## The maximum zone-centre phonon frequency without LO shift of crystals that contain gallium: locating a match

We look for a crystal with a maximum zone-centre phonon frequency without LO shift of 697.8 cm⁻¹ within 20.0 cm⁻¹ among 10 crystals that contain gallium. Each candidate gets its own PET-MAD-S 1.6 calculation in UPET 0.3.1. From earlier calculations we already know the bulk modulus of every candidate. The table collects these values.

\begin{tabular}{lr}
\hline
candidate & bulk modulus (GPa) \\
\hline
Al2Ga2InP5 (R3m) & 75.97 \\
Ga6Bi5Sb (Cm) & 43.23 \\
Al4GaP5 (I-4) & 79.78 \\
AlGa3In4SbN7 (Pm) & 135.12 \\
AlGa7Sb8 (Pmm2) & 49.01 \\
AlGa2P3 (I-4m2) & 78.80 \\
GaB6Sb2As5 (R3m) & 110.45 \\
Ga2Pt (antifluorite) & 109.00 \\
GaIn3Sb4 (Pmm2) & 43.68 \\
VGaC2 (R3m) & 167.66 \\
\hline
\end{tabular}

Among crystals that contain gallium, a higher bulk modulus mostly goes with a higher maximum zone-centre phonon frequency without LO shift, according to earlier results. This guides our choice of candidates.

First we compute AlGa2P3 and find a maximum zone-centre phonon frequency without LO shift of 442.1 cm⁻¹. We need a higher bulk modulus and take AlGa3In4SbN7, with 135.12 GPa. It returns 705.2 cm⁻¹. With this the target 697.8 cm⁻¹ is reached, and this crystal is our answer. The search uses two runs.